We want to find the strain along [0001] under uniaxial stress at which TiCoSi (P-62m) has a uniaxial stress of 1.649 GPa, allowing 0.300 GPa either way. Each run is a calculation with PBEsol in VASP 6.6.1. Runs are available at -1.5, -0.75, +0.75 and +1.5 % and at no other settings.

Starting at +1.5 %, the calculation returns 3.229 GPa.
A value that is too high can be corrected with some basic physics: more stretching needs more tensile stress. So we move to -0.75 %. This gives -1.570 GPa.
A linear estimate from the last two runs points to about +0.76 %. The nearest setting available is +0.75 %, and there the result is 1.612 GPa.
This is within the tolerance of the target, so the search ends here after three runs.